This section searches 14 crystals that contain niobium for a minimum direct gap of 2.76 eV within 0.09 eV, calculating one candidate at a time with PBE+D3(BJ) in the unnamed code. Values of the formation energy are available for every candidate from prior calculations. They are given in the table.

```
candidate,structure,formation energy (eV/atom)
NbCl5,P2_1/c,-1.3309
NbAsS4,I-4,-0.4067
NbCl5,I4/m,-1.2781
NbSbS4,I-4,-0.4571
NbInS4,I-4,-0.6719
NbReMoS6,Cm,-1.0099
NaLiNb2Br12,Pc,-1.2562
ScNbCl8,P2,-1.6771
NbBiC2,P6_3mc,0.7744
Ba2LaNbO6,C2/m,-3.0948
NbSbC2,R3m,0.6743
NbBr5,I4/m,-0.9922
Nb2SeS3Br4,Cm,-0.9944
NbI2O,C2,-1.5100
```

Earlier results for crystals that contain niobium show that those with a higher formation energy mostly have a smaller minimum direct gap. This guides the choice of the next candidate.

1. For NbBiC2, the first candidate, the calculation gives 0.99 eV.
2. This is too low, so a crystal with a lower formation energy is taken next: ScNbCl8, with a formation energy of −1.6771 eV/atom. It gives 1.60 eV.
3. The value lies below the target. Choosing a lower formation energy, the next candidate is Ba2LaNbO6 at −3.0948 eV/atom, giving 3.28 eV.

No match was found. The formation energy of the wanted crystal should fall between −3.0948 eV/atom and −1.6771 eV/atom, judging by the results so far and the guiding rule, and no candidate left untried lies in that interval. Among the crystals computed in three runs, Ba2LaNbO6 came closest, with 3.28 eV.